### Candidates for a target density among crystals that contain ruthenium

The task is to find which of 11 crystals that contain ruthenium has a density of 4.072 g/cm³, within 0.300 g/cm³. Single-candidate runs with PBE in the unnamed code are used. Known mean atomic mass of the candidates:

```
candidate     structure  mean atomic mass (u)
NaRu             P4/mmm                 62.03
Co2Ru      antifluorite                 72.98
Ta2Ru             P-62m                154.32
Al6Ru              Cmcm                 37.57
AlRu2          I4_1/amd                 76.37
Ti4Ru            P6/mmm                 58.51
RuS2           P6_3/mmc                 55.06
Ca3Ru2Te          P-4m2                 75.00
Sc3PdRu           Pm-3m                 68.47
Ru2Mo       cubic Laves                 99.36
RuWO4                Cm                 58.15
```

The selection uses a trend seen in earlier results for crystals that contain ruthenium: a higher mean atomic mass mostly comes with a higher density. Run 1: NaRu, density 6.111 g/cm³. The result is too high. Al6Ru, with a lower mean atomic mass of 37.57 u, follows and gives 3.926 g/cm³. With a deviation from 4.072 g/cm³ inside the tolerance, this crystal is the one sought.